In-plane stress of InP (zinc blende) as a function of biaxial strain in the (111) plane

The aim is to find the biaxial strain in the (111) plane at which the in-plane stress of InP (zinc blende) reaches 1.04 GPa, within 0.20 GPa. Calculations with PBEsol in Quantum ESPRESSO 7.5 are used to answer this. Calculations are available only at -1.5, -0.75, +0.75 and +1.5 %, so the question can be answered only for these settings.

The first run, at −0.75 %, gives −1.09 GPa. As the result is too low and more stretching needs more tensile stress, the search moves to +1.5 %. That run gives 1.96 GPa. From a straight line through the latest two points, the target is expected at about +0.82 %. The next run therefore uses +0.75 %, the closest available setting, and yields 0.99 GPa. In total three runs were needed, as this result falls within the tolerance.